To find the pressure at which Si2GeSn3N8 (Cm) has a lattice parameter b of 5.9733 Å (within 0.0040 Å), I ran a series of PET-OMAD-S calculations with UPET 0.3.1. The calculations can only be done at 0, 2.5, 5 and 10 GPa, not at values in between.

The search begins at 0 GPa, which gives 6.0606 Å.

Because pressure usually shortens the lattice parameters, a result that is too high points toward 2.5 GPa. Running that setting gives 6.0368 Å.

A straight line through the last two runs reaches the target at about 9.2 GPa. The nearest available setting is 10 GPa, which gives 5.9758 Å.

That falls within the tolerance, so no further runs are needed.

To keep track of everything, I have put all the runs in one table, in the order they were done.

```
pressure (GPa)	b (Å)
0	6.0606
2.5	6.0368
10	5.9758
```